Among 15 films with (010) faces, we look for one with a minimum direct gap of 1.595 eV, within 0.080 eV, calculating the minimum direct gap with PBE in the unnamed code for one candidate at a time. The following table collects the mean nearest-neighbour distance for each candidate, as obtained in earlier calculations.

| candidate | crystal structure | film | mean nearest-neighbour distance (Å) |
|---|---|---|---|
| AlTlAsP(010) | Pm | 6.2 Å | 2.4586 |
| Ga4SbAs2P(010) | Cm | 6.2 Å | 2.4536 |
| LiSbSe2(010) | P2_1/m | 8.6 Å | 2.6071 |
| TaNbO5(010) | P2_1/m | 5.8 Å | 1.8689 |
| In3Sb2As(010) | Imm2 | 13.8 Å | 2.7434 |
| Ag2O3(010) | Fdd2 | 9.7 Å | 1.9890 |
| Ge2SnTe2S(010) | Cm | 6.3 Å | 2.6300 |
| AlGa4InN6(010) | Cm | 9.8 Å | 1.9201 |
| MgGeP2(010) | Pna2_1 | 12.2 Å | 2.3639 |
| Mg2ZnCdO4(010) | Amm2 | 16.0 Å | 1.9879 |
| ScAl2InO6(010) | P2_1/c | 5.1 Å | 1.8574 |
| Ge2Sn2C(010) | Cm | 5.9 Å | 2.2620 |
| Si3Ge3Sn2C2(010) | Cm | 3.8 Å | 2.0463 |
| Al2Ga2InAs2P3(010) | Cm | 4.0 Å | 2.3598 |
| Cd5Te4Se(010) | R3m | 9.3 Å | 2.7607 |

For films with (010) faces, earlier results indicate that the minimum direct gap is mostly smaller where the mean nearest-neighbour distance is larger. We rely on this when choosing candidates. The first candidate is ScAl2InO6(010), with a minimum direct gap of 2.217 eV. Since the value is too high, the next candidate should have a larger mean nearest-neighbour distance. We chose Si3Ge3Sn2C2(010), with 2.0463 Å, and found 1.111 eV. From a linear estimate based on the last two results, the target corresponds to a mean nearest-neighbour distance near 1.9636 Å. The closest remaining candidate is Mg2ZnCdO4(010) (1.9879 Å), which yields 1.116 eV. To bring the result up, we pick a crystal with a smaller mean nearest-neighbour distance, namely TaNbO5(010) (1.8689 Å), and obtain 2.538 eV. Drawing a straight line through the last two points, we expect the target at a mean nearest-neighbour distance of roughly 1.9478 Å. AlGa4InN6(010), at 1.9201 Å, is the nearest of those remaining and gives 1.631 eV. That result lies within the tolerance, which makes this crystal the one sought. The search took five runs in total.